Among 12 crystals that contain titanium, which one has a shear modulus close to 48.1 GPa? We accept anything within 3.0 GPa. Each run is a PET-OMat-S calculation in UPET 0.3.1. From earlier calculations, we already know the volume per atom of each candidate. Here they are.

<table>
<tr><th>candidate</th><th>structure</th><th>volume per atom (Å³)</th></tr>
<tr><td>Zr2Hf4TiIrSi8</td><td>Pm</td><td>16.61</td></tr>
<tr><td>Ti2AlCu</td><td>Pmmm</td><td>15.20</td></tr>
<tr><td>Ti4Ni2WMoSi8</td><td>Cm</td><td>14.31</td></tr>
<tr><td>TiNi3Ru3W</td><td>Pmm2</td><td>13.10</td></tr>
<tr><td>Zr2TiPdSi4</td><td>Pm</td><td>16.33</td></tr>
<tr><td>TiAlCoMo</td><td>Pmmm</td><td>14.05</td></tr>
<tr><td>TiTaSi4</td><td>P2/c</td><td>14.44</td></tr>
<tr><td>Ti6TaNbSi8</td><td>Fmmm</td><td>15.05</td></tr>
<tr><td>TiAl5WMo</td><td>P4/mmm</td><td>15.61</td></tr>
<tr><td>Ti2NiIrSi2</td><td>P2_1/m</td><td>13.96</td></tr>
<tr><td>TiSnO4</td><td>Cmmm</td><td>11.67</td></tr>
<tr><td>TiCoNi2Ge4</td><td>Pm</td><td>14.56</td></tr>
</table>

Earlier results give us a hint for crystals that contain titanium. Those with a larger volume per atom mostly have a lower shear modulus. We let this guide the choice.

1. We start with Ti2AlCu. The result is 53.6 GPa.
2. The result is too high, so the next volume per atom should be larger. Zr2TiPdSi4 has 16.33 Å³. It gives 50.5 GPa.

This meets 48.1 GPa within the tolerance. So the search has found its crystal.